# Matching a wanted elastic constant C44 within crystals of space group P6_3/mmc

We want a crystal with an elastic constant C44 of 40 GPa, give or take 2 GPa, from a set of 8 crystals of space group P6_3/mmc. Each candidate gets its own PBE calculation in Quantum ESPRESSO 7.5.

Earlier calculations give the formation energy for each candidate:

```
candidate,formation energy (eV/atom)
CaGa2P2,-0.6990
NaNbO2,-2.2285
ScInO3,-2.4655
GaInO3,-1.7002
NaNbS2,-1.2467
LiAlC,0.0299
Hf2SN2,-1.7747
SrGa2P2,-0.6771
```

In earlier results for crystals of space group P6_3/mmc, the elastic constant C44 was mostly lower where the formation energy was higher. This helps decide which candidate to try.

We start with ScInO3 and get 63 GPa.

The last result sits above the target. Next comes NaNbS2, with its higher formation energy of −1.2467 eV/atom, and it gives 40 GPa.

This crystal meets the target, and we stop.